# Finding the biaxial strain in the (100) plane that gives AlIn3Sb4 (Pmm2) the wanted mean nearest-neighbour distance

For AlIn3Sb4 (Pmm2), we search for the biaxial strain in the (100) plane that gives a mean nearest-neighbour distance of 2.7362 Å, within 0.0020 Å. Each run uses PBEsol in GPAW 26.7.0. We pick the answer from -1.5, -0.75, 0, +0.75 and +1.5 %, because those are the only settings we can run.

We start at +1.5 % and get 2.7554 Å. So far the result is too high. We know that stretching a crystal usually moves its atoms apart, so the next run uses 0 % and gives 2.7367 Å. That is within the tolerance, so no further runs are needed.